We look for the biaxial strain in the (0001) plane that brings the volume per atom of SiC (wurtzite) to 10.195 Å³ (tolerance 0.030 Å³), calculating with rSCAN in GPAW. Runs are restricted to -1.5, -0.75, 0, +0.75 and +1.5 %, and no other settings can be requested.

A first run at 0 % yields 10.348 Å³. The current result is too high, and stretching a crystal usually gives it more volume. The search therefore moves to -1.5 % and obtains 10.068 Å³. A straight line through the last two runs reaches the target at about -0.82 %. The nearest available setting is -0.75 %, which gives 10.207 Å³. This is within the tolerance, so the search ends.